Selection of crystals of three elements with a given heat capacity at 300 K

We search 12 crystals of three elements for a heat capacity at 300 K of 16.9 J/(K·mol of atoms), within 0.3 J/(K·mol of atoms), calculating one candidate at a time with PBEsol in VASP.

For all candidates, the mean atomic mass is known in advance:

| candidate | mean atomic mass (u) |
|---|---|
| In4SbAs3 (I-42m) | 101 |
| ZnCdSe2 (P3m1) | 84 |
| CaMgGe (half-Heusler) | 46 |
| Na4IBr3 (Pm-3m) | 57 |
| La4Te3S (Pm-3m) | 121 |
| YSc3B8 (P6/mmm) | 26 |
| Ba2ZrO4 (I4/mmm) | 61 |
| LiMgN (half-Heusler) | 15 |
| NiBiSe (P2_13) | 116 |
| Al4AsP3 (P-43m) | 34 |
| LiNO3 (R-3c) | 14 |
| CdSnSe2 (R-3m) | 97 |

For crystals of three elements, earlier results indicate that the heat capacity at 300 K is mostly higher where the mean atomic mass is higher. The choice of candidates follows this. We start with NiBiSe, which gives 24.7 J/(K·mol of atoms). This is too high, so a crystal with a lower mean atomic mass is next: Al4AsP3, with a mean atomic mass of 34 u. It gives 21.0 J/(K·mol of atoms). Being above the target, this calls for a lower mean atomic mass. LiNO3, at 14 u, gives 16.9 J/(K·mol of atoms). The crystal matches the target value 16.9 J/(K·mol of atoms) within the tolerance, which ends the search.